## Finding the pressure that gives ScTaGe2O6 (Fm-3m) the wanted density

The goal is a density of 6.099 g/cm³ for ScTaGe2O6 (Fm-3m), with a tolerance of 0.030 g/cm³, and the setting we vary is the pressure. Each run is a PBE calculation in Quantum ESPRESSO. Runs exist for 0, 4, 8, 12 and 16 GPa. Those are the only settings we can pick from.

So first we try 16 GPa. That gives 6.472 g/cm³. The current value is too high. It is known that pressure raises the density. Following that, the next setting is 12 GPa, with a result of 6.356 g/cm³. If we draw a straight line through the last two runs, it reaches the target at about 3.1 GPa. The nearest setting we can use is 4 GPa, and that gives 6.100 g/cm³. This result is within the tolerance, which ends the search.